Target: a band gap of 2.447 eV ± 0.005 eV for La3Al3N2O6 (Cm). Setting varied: strain along [010] under uniaxial stress. Method: PBEsol in VASP. Runs are available only at -3, -1.5, 0, +1.5 and +3 %.

At +1.5 %, the starting point, the result is 2.367 eV. Since the result lies below the target and the direction of change is not yet known, a second run follows at 0 %: 2.403 eV. The last two results, joined by a straight line, point to about -1.8 %. We run the nearest available setting, -1.5 %, and obtain 2.433 eV. The last step went the right way but not far enough, so the next run is at -3 %. It gives 2.458 eV. The search ends without a match. Results for -3 % and -1.5 %, adjacent settings, lie on either side of 2.447 eV, both outside the tolerance. The nearest is -3 % at 2.458 eV. Interpolating linearly gives about -2.3 %.

For reference, the runs are listed below in the order performed.

| strain (%) | band gap (eV) |
|---|---|
| 1.5 | 2.367 |
| 0 | 2.403 |
| -1.5 | 2.433 |
| -3 | 2.458 |